The task: find the biaxial strain in the (10-10) plane that gives NaNbS2 (P6_3/mmc) a strain normal to the plane of −1.09 %, within 0.10 %. We use PBEsol in SIESTA. The available runs use -3, -1.5, +1.5 and +3 %, and nothing lies in between.

The search begins at +1.5 %, which gives −0.77 %. At this point the value is too high. The next run uses +3 %, because a crystal that is stretched in a plane usually gets thinner across it, and it gives −1.46 %. No available setting meets the target of −1.09 %. The neighbouring settings +1.5 % and +3 % bracket it, yet both miss the tolerance. Of the two, +1.5 % comes closest at −0.77 %, and a linear interpolation places the target near +2.2 %.